Target: a density of 5.2 g/cm³, within 0.2 g/cm³. Candidates: 15 crystals of space group I-4m2. Method: PW91 in SIESTA, one candidate at a time.

The mean atomic mass is already known for each candidate:

| candidate | mean atomic mass (u) |
|---|---|
| CdHg4Se5 | 131.0 |
| CdHg4S5 | 107.5 |
| VAlO4 | 23.7 |
| ZnCd2Se3 | 87.9 |
| AlIn2SbP2 | 73.4 |
| Si9Sn | 37.1 |
| Sc5Al2N7 | 26.9 |
| Li2NiAuO4 | 41.7 |
| CdHg4Te5 | 155.3 |
| GeBiSbTe4 | 130.5 |
| Al3As2N | 40.8 |
| Al3Sb2P | 59.2 |
| Si9Ge | 32.5 |
| Si9C | 26.5 |
| Si9Pb | 46.0 |

In earlier results for crystals of space group I-4m2, the mean atomic mass and the density mostly rise together. A higher mean atomic mass points to a higher density. This guides the search.

The first candidate is CdHg4S5. Its density comes out as 6.6 g/cm³.

Too high. We pick a candidate with a lower mean atomic mass, AlIn2SbP2 (73.4 u). The result is 4.4 g/cm³.

A straight line through the last two results points to a mean atomic mass of about 85.8 u. So ZnCd2Se3, with 87.9 u, is next. This gives 5.3 g/cm³.

This is the one that was looked for. The search stops after three runs.